Question: at which biaxial strain in the (0001) plane does the volume per atom of Li2ZnAg4Pb (R-3m) reach 17.53 Å³, within 0.03 Å³? The answer is obtained from PBE calculations in CP2K 2026.2. Calculations are available only at -3.6, -2.4, -1.2 and 0 %.

At 0 %, the calculation yields 18.06 Å³. The result is too high. The next setting, -1.2 %, was taken on the side indicated by the fact that stretching a crystal usually gives it more volume. It gave 17.79 Å³.

The straight line through the previous two results meets the target at roughly -2.4 %, so the next run is at -2.4 %, the closest setting available. It gives 17.60 Å³. The value moved toward the target without reaching it, so the setting is taken further, to -3.6 %. Result: 17.53 Å³. This is within the tolerance of the target, and the search ends.

Below, each run described above appears in the order it was made.

```
strain (%)  volume per atom (Å³)
0                          18.06
-1.2                       17.79
-2.4                       17.60
-3.6                       17.53
```